### Searching crystals of space group R3m for a crystal with a target bulk modulus

Goal: a bulk modulus of 89.53 GPa (tolerance 1.00 GPa) among 12 crystals of space group R3m. Method: GFN1-xTB in tblite, one candidate per run. For each candidate, the volume per atom from earlier calculations is as follows.

| candidate | volume per atom (Å³) |
|---|---|
| Al5As2P3 | 21.5 |
| Ga4SbAsP2 | 24.4 |
| Ga5As2P3 | 23.0 |
| In5As2P3 | 27.1 |
| Si5GeSn2 | 24.6 |
| Al2GaIn4P7 | 24.3 |
| Al2In5As3P4 | 25.0 |
| VGa3O7 | 11.9 |
| Ga6BiPO14 | 12.5 |
| Ge5Sn2C | 22.6 |
| AlGa2In2P5 | 23.5 |
| Al2Ga3SbAs4 | 24.0 |

To choose among the candidates, I rely on earlier results for crystals of space group R3m, which show that those with a larger volume per atom mostly have a lower bulk modulus.

Starting candidate: AlGa2In2P5, result 70.33 GPa. To bring the value up, I picked Ga6BiPO14, with a smaller volume per atom (12.5 Å³), and got 90.12 GPa. With this result inside the tolerance, I have found the crystal, after two runs.